Volume per atom of BaSrHfSnO6 (F-43m) as a function of strain along [110] under uniaxial stress

We want the strain along [110] under uniaxial stress at which BaSrHfSnO6 (F-43m) has a volume per atom of 14.33 Å³, with a tolerance of 0.01 Å³. Each run is a PET-OMat-S calculation in UPET 0.3.1. For this question, the set of allowed settings is fixed: -0.75, 0, +0.75 and +1.5 %.

Run 1 is at 0 % and gives 14.38 Å³. The next run uses -0.75 % and gives 14.33 Å³. This choice follows from two facts: the value so far is too high, and stretching a crystal usually gives it more volume. The value is close enough to the target of 14.33 Å³, so no further run is needed.